Calculations with PBEsol in GPAW tell us at which pressure the change in volume per atom of SnC (P6_3mc) equals −2.60 % within 0.30 %. The available runs use 4, 8, 12 and 16 GPa, and nothing lies in between.

Starting at 12 GPa, we find −7.14 %. We need a second point, because the value is too low and one run does not show the way. At 16 GPa we get −9.01 %. Drawing a straight line through the last two results, we expect the target at about 2.3 GPa. The closest setting we can use is 4 GPa, which yields −2.71 %. The result falls within the tolerance, which completes the search.